Finding the thickness of a film with (11-20) faces that gives HfSe (WC type) a chosen surface energy

The question here is at which thickness of a film with (11-20) faces the surface energy of HfSe (WC type) reaches 1.53 J/m², within 0.02 J/m². We answer it with r2SCAN calculations in GPAW. Keep in mind that calculations can be run only at 3.5, 5.2, 7 and 8.7 Å, so the answer has to be one of these settings.

The search begins at 3.5 Å, with a result of 1.23 J/m². Because the first run already sat at the end of the range and came out too low, every remaining setting lies on one side of it. We therefore continued with 7 Å and obtained 1.53 J/m². Since this is within the tolerance, we stop here.